Finding the biaxial strain in the (001) plane at which Mg2Zn2TeSeS2 (P1) reaches a target mean nearest-neighbour distance

We sought the biaxial strain in the (001) plane at which the mean nearest-neighbour distance of Mg2Zn2TeSeS2 (P1) reaches 2.4330 Å, within 0.0010 Å, using PBE calculations in VASP. Only the settings -3, -2, -1 and 0 % are accessible in the present set of runs.

The first run, at 0 %, gives 2.4527 Å. At this stage the result was too high. It is known that stretching a crystal usually moves its atoms apart, so −2 % was chosen next, giving 2.4384 Å. Linear estimation from the last two results places the target near −2.8 %, so we ran −3 %, which yields 2.4327 Å. This lies within the tolerance, and the search for 2.4330 Å ended after three runs.